Using PET-MAD-S 1.6 in UPET 0.3.1, we went through 11 crystals of space group Cm that contain tin one candidate at a time, looking for one with a shear modulus of 14 GPa, within 1 GPa. Earlier calculations give the formation energy for every candidate, as summarised in the following table.

```
candidate    formation energy (eV/atom)
Si7GeSn4                          0.129
Sn2Bi2Te5                        -0.250
In5Ag4AuSn2                       0.003
SiGe6Sn4C                         0.252
Si7Ge3Sn3C                        0.196
Ge4Sn3Te6Se                      -0.151
PtSnTe2S2                        -0.354
Si7GeSn3C3                        0.508
SiGe2Sn3                          0.086
Ge2Sn2Te3S                       -0.182
Si3Ge4Sn3                         0.089
```

Earlier results for crystals of space group Cm that contain tin show that those with a higher formation energy mostly have a higher shear modulus, and we use this to guide the choice among them. First in line is Si7GeSn3C3. Its shear modulus is 50 GPa. The value lies above the target, so we move to Ge4Sn3Te6Se, whose lower formation energy of -0.151 eV/atom should help. It gives 19 GPa. Drawing a straight line through the last two points, we expect the target at a formation energy of roughly -0.257 eV/atom. Sn2Bi2Te5, at -0.250 eV/atom, is the nearest of those remaining and gives 14 GPa. This meets the target of 14 GPa within the tolerance, so the search ends with this crystal.